We want to find the biaxial strain in the (0001) plane at which Sc2AlInO6 (R3) has a density of 4.738 g/cm³, within 0.010 g/cm³. The runs are done with PBE, using VASP. The calculations are limited to a fixed set of settings, namely -2, -1, 0, +1 and +2 %, and no values in between are available.

The first calculation is done at 0 %. It gives 4.794 g/cm³. The value so far is too high. Since stretching a crystal usually lowers its density, the next setting should lie on the side this indicates, and so we take +2 %, which gives 4.682 g/cm³. The straight line through the two most recent results crosses the target close to +1.0 %. So we run at +1 %, the nearest setting, and get 4.738 g/cm³. This is within the tolerance, and the search is complete after three runs.